Search over biaxial strain in the (001) plane for a target volume per atom of ZrO2 (P4_2/nmc)

The aim is to find the biaxial strain in the (001) plane at which ZrO2 (P4_2/nmc) has a volume per atom of 11.81 Å³, within 0.05 Å³. Each run is a PBE calculation in the unnamed plane-wave code. Only the settings -3, -1.5, 0, +1.5 and +3 % are available for runs.

The search begins at 0 %, which gives 11.54 Å³. The search moves to +3 %, because the value is too low and stretching a crystal usually gives it more volume. At +3 % the result is 12.12 Å³. The last two results, joined by a straight line, reach the target at about +1.4 %. At +1.5 %, the nearest available setting, the result is 11.83 Å³. This matches the target within tolerance. Three runs in total.